# Substitution energy across chlorine-doped crystals and the search for a target value

The question here is which of 11 chlorine-doped crystals has a substitution energy of 3.8 eV, within 0.2 eV. The substitution energy is calculated with SevenNet-l3i5 in SevenNet, one candidate at a time.

Earlier calculations give the distance to the site's neighbours for every candidate, as follows:

<table>
<tr><th>candidate</th><th>crystal structure</th><th>defect</th><th>mean distance to neighbours (Å)</th></tr>
<tr><td>Y2CO</td><td>R-3m</td><td>Cl-doped, cell of 28 atoms</td><td>2.70</td></tr>
<tr><td>Cd2SeS</td><td>P3m1</td><td>Cl-doped, cell of 36 atoms</td><td>2.84</td></tr>
<tr><td>Mg2MnSe3</td><td>Immm</td><td>Cl-doped, cell of 36 atoms</td><td>2.84</td></tr>
<tr><td>Ba2TiSnO6</td><td>P4mm</td><td>Cl-doped, cell of 40 atoms</td><td>2.46</td></tr>
<tr><td>Mg4Se3S</td><td>R3m</td><td>Cl-doped, cell of 32 atoms</td><td>2.66</td></tr>
<tr><td>La5Sn3O</td><td>I4/mcm</td><td>Cl-doped, cell of 36 atoms</td><td>2.73</td></tr>
<tr><td>Ti4C3N</td><td>R-3m</td><td>Cl-doped, cell of 32 atoms</td><td>2.31</td></tr>
<tr><td>TaAlPb2O6</td><td>P4/mmm</td><td>Cl-doped, cell of 30 atoms</td><td>2.75</td></tr>
<tr><td>Al6C3N2</td><td>R-3m</td><td>Cl-doped, cell of 33 atoms</td><td>2.45</td></tr>
<tr><td>Mg3CdO4</td><td>P4/mmm</td><td>Cl-doped, −1% biaxial strain in the (001) plane, cell of 32 atoms</td><td>2.49</td></tr>
<tr><td>SiGeO4</td><td>C2</td><td>Cl-doped, cell of 36 atoms</td><td>2.19</td></tr>
</table>

Among chlorine-doped crystals, a larger distance to the site's neighbours has mostly gone with a lower substitution energy in earlier results. That helped decide which candidate to try. I started with Cl-doped Ba2TiSnO6, which gave 3.4 eV. The result lies below the target. The next candidate was Cl-doped Al6C3N2, with a smaller distance to the site's neighbours of 2.45 Å, and it gave 1.9 eV. Here the rule of thumb failed: Cl-doped Al6C3N2 moved the result away from the target. Other things besides the distance to the site's neighbours play a part, and the search went on. Since the result is below the target, I moved to a smaller distance to the site's neighbours and took Cl-doped SiGeO4 (2.19 Å), which gave 3.7 eV. That matches the target of 3.8 eV within the tolerance, so this is the crystal I was looking for. It took three runs to find it.